The aim is to identify, among 13 crystals that contain nitrogen, one with a band gap of 1.630 eV within 0.100 eV. The candidates are calculated one after the other with r2SCAN+rVV10 in VASP 6.6.1. The geometries had been obtained in advance by relaxation with r2SCAN. The table below lists the known mean atomic mass of each candidate.

| candidate | structure | mean atomic mass (u) |
|---|---|---|
| LaZrNO2 | I2_12_12_1 | 55.2 |
| CrW2MoN4 | P3m1 | 71.5 |
| Hf2Ti2NbN5 | Imm2 | 61.6 |
| ZrHf2TiWN5 | Imm2 | 75.0 |
| Y2Sc3InN6 | C2/m | 42.6 |
| HfTiN2 | P4/mmm | 63.6 |
| AlB2N3 | I-4m2 | 15.1 |
| TaNbN2 | Amm2 | 75.5 |
| Mg2TaN3 | C2/m | 45.3 |
| ZnInSiN3 | Cc | 41.7 |
| GaIn3N4 | P3m1 | 58.8 |
| WN | wurtzite | 98.9 |
| YInN2 | I4_1/amd | 57.9 |

For crystals that contain nitrogen, a higher mean atomic mass has mostly been found to go with a smaller band gap in earlier results, and the choice of the next candidate is guided accordingly.

The calculation is first performed for AlB2N3, yielding a band gap of 3.779 eV.

This result is too high, so a crystal with a higher mean atomic mass is taken next: LaZrNO2, with a mean atomic mass of 55.2 u. It gives 2.640 eV.

From a straight line through the two most recent results, a mean atomic mass of about 90.8 u is expected to meet the target. The next candidate is WN, whose mean atomic mass of 98.9 u comes closest, and the result is 0.000 eV.

A straight line through the last two points meets the target at a mean atomic mass of about 71.9 u. The candidate nearest to this among those left is CrW2MoN4 (71.5 u), which gives 0.000 eV.

This result is too low, so a crystal with a lower mean atomic mass is taken next: YInN2, with a mean atomic mass of 57.9 u. It gives 1.613 eV.

The result lies within the tolerance of the target, so this is the crystal that was looked for, and the search is concluded after five runs.